The mean nearest-neighbour distance of VPtIrRe (Pmm2) is to be brought to 2.62 Å, within 0.01 Å, by choosing the biaxial strain in the (001) plane. Calculations use PET-MAD-S 1.6 in UPET. Only the settings -4.5, -3, -1.5 and 0 % are available for calculation.

The search starts at 0 %, which gives 2.68 Å. The last result was too high. The relevant physical fact is that stretching a crystal usually moves its atoms apart. Accordingly, −1.5 % was chosen next. This run gave 2.65 Å. A linear estimate from the last two runs places the target near −3.0 %. The run at −3 %, the nearest available setting, gives 2.62 Å. The target is met within the tolerance. The search ends with this run.